Which of 13 aluminium vacancies has a defect formation energy of 11.474 eV within 0.400 eV? The defect formation energy is calculated with PBE in VASP, one candidate at a time.

From earlier calculations, the candidates have the following outward shifts of the neighbours.

```json
[
  {"candidate": "GaAl3As4", "crystal structure": "Pm", "defect": "Al vacancy (site 3 of 6), cell of 31 atoms", "mean outward shift of neighbours (Å)": -0.051},
  {"candidate": "LaAlO3", "crystal structure": "I4/mcm", "defect": "Al vacancy, cell of 39 atoms", "mean outward shift of neighbours (Å)": 0.124},
  {"candidate": "AlFe2B2", "crystal structure": "Cmmm", "defect": "Al vacancy, cell of 24 atoms", "mean outward shift of neighbours (Å)": -0.071},
  {"candidate": "AlF3", "crystal structure": "ReO3 type", "defect": "Al vacancy, cell of 31 atoms", "mean outward shift of neighbours (Å)": 0.022},
  {"candidate": "AlAu2", "crystal structure": "I4/mmm", "defect": "Al vacancy, cell of 26 atoms", "mean outward shift of neighbours (Å)": -0.061},
  {"candidate": "Al3GaSbAs2P", "crystal structure": "Amm2", "defect": "Al vacancy (next to 2 As, 1 P and 1 Sb), cell of 31 atoms", "mean outward shift of neighbours (Å)": -0.237},
  {"candidate": "AlCu", "crystal structure": "P-1", "defect": "Al vacancy (next to 6 Al and 6 Cu), cell of 29 atoms", "mean outward shift of neighbours (Å)": -0.057},
  {"candidate": "TiAl10Mo", "crystal structure": "P312", "defect": "Al vacancy (site 3 of 5), cell of 35 atoms", "mean outward shift of neighbours (Å)": -0.016},
  {"candidate": "Al3Ni2", "crystal structure": "P-3m1", "defect": "Al vacancy (11-fold site), cell of 29 atoms", "mean outward shift of neighbours (Å)": -0.039},
  {"candidate": "Al3GaO6", "crystal structure": "R-3", "defect": "Al vacancy (site 1 of 2), cell of 39 atoms", "mean outward shift of neighbours (Å)": 0.121},
  {"candidate": "TaNbAl6", "crystal structure": "C2/m", "defect": "Al vacancy (next to 8 Al, 3 Nb and 1 Ta), cell of 23 atoms", "mean outward shift of neighbours (Å)": -0.054},
  {"candidate": "Al6GaBN8", "crystal structure": "P-42m", "defect": "Al vacancy (site 3 of 3), cell of 31 atoms", "mean outward shift of neighbours (Å)": 0.381},
  {"candidate": "AlCo", "crystal structure": "P4/mmm", "defect": "Al vacancy, −0.5% biaxial strain in the (001) plane, cell of 31 atoms", "mean outward shift of neighbours (Å)": -0.009}
]
```

Among aluminium vacancies, a larger outward shift of the neighbours has mostly gone with a higher defect formation energy in earlier results. The choice is guided by this. The first candidate, the Al vacancy in TiAl10Mo, gives 2.053 eV. A larger outward shift of the neighbours should raise the result, so the Al vacancy in LaAlO3 (0.124 Å) is calculated next, giving 11.715 eV. This result is within tolerance of the target, so this is the crystal sought.